Finding the pressure that gives Sn (I4_1/amd) a chosen lattice parameter a

Which pressure gives Sn (I4_1/amd) a lattice parameter a of 5.6927 Å, within 0.0100 Å? Runs with PBE in VASP 6.6.1 settle it. Calculations can be done at 0, 2, 4, 6 and 8 GPa and at no other setting.

A run at 0 GPa yields 5.9236 Å. The current value is too high. It is known that pressure usually shortens the lattice parameters. This points to 2 GPa, and the run there gives 5.8530 Å.

A linear estimate from the last two runs puts the target near 6.5 GPa. The closest setting, 6 GPa, gives 5.7420 Å. By a straight line through the last two points, the target lies at about 7.8 GPa. 8 GPa is the nearest setting and gives 5.6966 Å. The result lies within the tolerance, so no further run is needed.